Which of 12 crystals of three elements has a bulk modulus of 118.10 GPa, within 6.00 GPa? The bulk modulus is calculated for one candidate at a time with MACE-MPA-0 in MACE.

The table below lists the volume per atom for each candidate. These values come from earlier calculations.

| candidate | structure | volume per atom (Å³) |
|---|---|---|
| Fe4CoNi | Amm2 | 11.755 |
| Ti2SiGe | Pmmm | 15.457 |
| Co8RhRu | P3m1 | 11.734 |
| CsMnF3 | cubic perovskite | 17.132 |
| TlCuO2 | P-4m2 | 14.728 |
| Mg2TiB6 | C2/m | 9.076 |
| Pb2SeS | P4/mmm | 28.829 |
| MgSnAs2 | I-42d | 28.443 |
| Ni4Si3Ge | P2_1 | 12.478 |
| InTlTe2 | I4/mcm | 35.032 |
| NiPt6Si | P4/mmm | 14.668 |
| Sc6In2O | Fm-3m | 20.434 |

The choice is guided by earlier results for crystals of three elements. In these, the crystals with a larger volume per atom mostly have a lower bulk modulus. We start with NiPt6Si, which gives 241.65 GPa. The result is above the target. The next choice is a crystal with a larger volume per atom: MgSnAs2, at 28.443 Å³. It gives 53.07 GPa. To raise the result, we choose a smaller volume per atom. The candidate Sc6In2O (20.434 Å³) gives 72.55 GPa. The result is below the target. The next choice is a crystal with a smaller volume per atom: Ti2SiGe, at 15.457 Å³. It gives 113.98 GPa. No further crystals need to be checked, because this result is within the tolerance. This crystal is the one that was looked for.